**Tuning the mean nearest-neighbour distance of Cs2HgPdCl6 (I4/mmm) by share of Cl replaced by I**

This section locates, by PW91 calculations in SIESTA 5.4.2, the share of Cl replaced by I for which the mean nearest-neighbour distance of Cs2HgPdCl6 (I4/mmm) equals 3.0415 Å within 0.0200 Å. Calculations are available only at 0, 16.7, 50, 83.3 and 100 %.

A first run at 50 % returns 2.7968 Å. The value is too low. One run cannot indicate the direction, so we add a second run at 100 %, which gives 3.0417 Å. The result meets the target of 3.0415 Å within the tolerance, ending the search after two runs.